Which of 14 films that contain indium has a surface energy of 0.86 J/m², within 0.03 J/m²? Candidates are calculated one after another with PBEsol in the unnamed code. Known values of the mean nearest-neighbour distance from earlier calculations are collected for all candidates here.

```
candidate        crystal structure    film  mean nearest-neighbour distance (Å)
AlInAsP(11-20)                 R3m  12.2 Å                               2.4366
AlGa2In3P6(100)                 C2   6.0 Å                               2.3859
La2InNi2(100)               P4/mbm  15.0 Å                               2.6980
ZnInAsSe(11-20)                R3m   8.3 Å                               2.4682
Ga2InAsP2(010)                Imm2  12.0 Å                               2.3977
GaInP2(110)                 Pmn2_1  10.7 Å                               2.4066
GaInAg2Se4(100)                I-4  15.0 Å                               2.4597
GaInSb2(11-20)                 R3m   6.7 Å                               2.6933
AlIn4Sb2P3(010)                 Cm   4.3 Å                               2.4886
Li2ScInO4(100)               I-4m2   8.5 Å                               2.0907
Al2GaIn3N6(010)                 Cm  10.0 Å                               1.9259
InF3(11-20)                   R-3c  13.5 Å                               2.0457
GaIn3Te4(010)                  P-1   7.0 Å                               2.9391
InAgSn(010)                   Amm2   6.9 Å                               2.8771
```

In earlier results for films that contain indium, crystals whose mean nearest-neighbour distance is larger mostly had a lower surface energy. The search follows this rule within the family. GaInAg2Se4(100) comes first. Its surface energy is 0.59 J/m². The value is below the target. A candidate with a smaller mean nearest-neighbour distance, Li2ScInO4(100) at 2.0907 Å, gives 0.86 J/m². This crystal matches the target of 0.86 J/m² and is the one that was looked for. The search ends after two runs.